Searching among crystals that contain oxygen for a crystal with a chosen density

Among 11 crystals that contain oxygen, one with a density of 4.2 g/cm³ within 0.1 g/cm³ is sought. The calculations use PBEsol in VASP, one candidate at a time.

Below, each candidate is listed with its known mean atomic mass.

| candidate | structure | mean atomic mass (u) |
|---|---|---|
| Li2PtO2 | Immm | 48.19 |
| CaV4O8 | R-3m | 28.60 |
| BaHfFe2O6 | R3 | 52.35 |
| K2TaNbO6 | Pmm2 | 44.80 |
| Sr3ZnIrO6 | R-3c | 56.04 |
| HfTiSn2Pb4O12 | I4mm | 74.23 |
| HgGeH2O4 | Pmc2_1 | 42.40 |
| ZrTiO4 | Cm | 33.85 |
| Mg3AlGaO6 | R3m | 24.15 |
| ZrTiGe2O8 | P2/m | 34.36 |
| HfGe3O8 | Amm2 | 43.70 |

In earlier results for crystals that contain oxygen, mean atomic mass and density mostly rise together: a higher mean atomic mass goes with a higher density. This guides the choice. A first calculation on Sr3ZnIrO6 yields 6.9 g/cm³. Too high. Next is ZrTiGe2O8, whose mean atomic mass of 34.36 u is lower, with a result of 5.4 g/cm³. Since the result is too high, Mg3AlGaO6 is chosen next for its lower mean atomic mass of 24.15 u, and it gives 3.7 g/cm³. Joining the last two results by a straight line gives a mean atomic mass of about 27.15 u. CaV4O8, with 28.60 u, is nearest among those left and yields 4.0 g/cm³. Next, ZrTiO4 is chosen, since its mean atomic mass of 33.85 u lies nearest to the 31.57 u given by a straight line through the last two results. It gives 4.2 g/cm³. That matches 4.2 g/cm³ closely enough, so the search stops after five runs.